Among 12 crystals of four elements, the aim is a maximum zone-centre phonon frequency without LO shift of 454.4 cm⁻¹ within 20.0 cm⁻¹. Candidates are calculated one after another with PBEsol in the unnamed code.

For each candidate, earlier calculations provide the volume per atom:

| candidate | structure | volume per atom (Å³) |
|---|---|---|
| BeAu2SnS4 | I-4 | 20.3 |
| Al3AgAs2Se2 | P-4m2 | 23.5 |
| Sr2ScRuO6 | Fm-3m | 12.5 |
| Zr2NbC2N | P-3m1 | 11.8 |
| CdWPb2O6 | Imm2 | 14.7 |
| TiNiRuW | F-43m | 13.8 |
| Na2AlGaS4 | I-4 | 22.4 |
| Ga3CuP2Te2 | P-4m2 | 23.2 |
| RbKCuBr4 | I-4m2 | 36.5 |
| MgSc2ZrO6 | P4/mmm | 12.1 |
| VMo2SiC4 | P3m1 | 11.6 |
| Pb4TeSe2S | P3m1 | 36.1 |

In earlier results for crystals of four elements, those with a larger volume per atom were mostly the ones with a lower maximum zone-centre phonon frequency without LO shift. This is used to pick the next candidate.

First comes Zr2NbC2N, whose maximum zone-centre phonon frequency without LO shift comes out as 614.0 cm⁻¹.

For CdWPb2O6, chosen for its larger volume per atom of 14.7 Å³ after a result that was too high, the calculation gives 828.2 cm⁻¹.

Against the rule of thumb, CdWPb2O6 moved the result away from the target. Clearly the volume per atom is not the only factor, and the search goes on. With the value above the target, Al3AgAs2Se2 is tried next for its larger volume per atom of 23.5 Å³. The result is 392.4 cm⁻¹.

From a linear estimate through the last two results, the target lies near a volume per atom of 22.2 Å³. The closest remaining candidate is Na2AlGaS4, at 22.4 Å³, which gives 447.3 cm⁻¹.

Since the result falls within the tolerance of the target, this crystal is the answer and the search ends.